Target: a maximum zone-centre phonon frequency without LO shift of 236 cm⁻¹ within 7 cm⁻¹, among 9 crystals of the Cu3Au type. Each candidate was calculated individually with PET-OMAD-S using UPET 0.3.1.

Known values of the mean atomic mass for the candidates are as follows.

| candidate | mean atomic mass (u) |
|---|---|
| V3Ag | 65.2 |
| Zn3Au | 98.3 |
| LaTl3 | 188.0 |
| NbCo3 | 67.4 |
| AgPt3 | 173.3 |
| NbW3 | 161.1 |
| Au3Pb | 199.5 |
| LiPd3 | 81.5 |
| Ag3Sn | 110.6 |

The choice of candidates relied on earlier results for crystals of the Cu3Au type, in which the maximum zone-centre phonon frequency without LO shift is mostly lower where the mean atomic mass is higher. First, AgPt3 was calculated. The result is 203 cm⁻¹. The value lies below the target. NbW3, whose mean atomic mass is lower at 161.1 u, was calculated next and gives 238 cm⁻¹. With this result within the tolerance, the search is complete. It required two runs.